Target mean nearest-neighbour distance of VWMo2S8 (Pmm2): scan over biaxial strain in the (100) plane

The task was to find the biaxial strain in the (100) plane at which the mean nearest-neighbour distance of VWMo2S8 (Pmm2) reached 2.3801 Å, within 0.0007 Å. This was answered with calculations using GFN1-xTB in tblite 0.8.0. Runs could be carried out only at -2.25, -1.5, -0.75 and 0 %.

Starting at 0 %, the calculation returned 2.3951 Å. So far the value had been too high. It is established that stretching a crystal usually moves its atoms apart, so -1.5 % was chosen for the next run, and it gave 2.3853 Å. A straight line through the last two runs reached the target at about -2.30 %. The nearest available setting was -2.25 %, which gave 2.3805 Å. This was close enough to the target, and we stopped the search at that point.

For reference, the runs described above are given below in the order in which they were performed.

```
strain (%)  mean nearest-neighbour distance (Å)
0                                        2.3951
-1.5                                     2.3853
-2.25                                    2.3805
```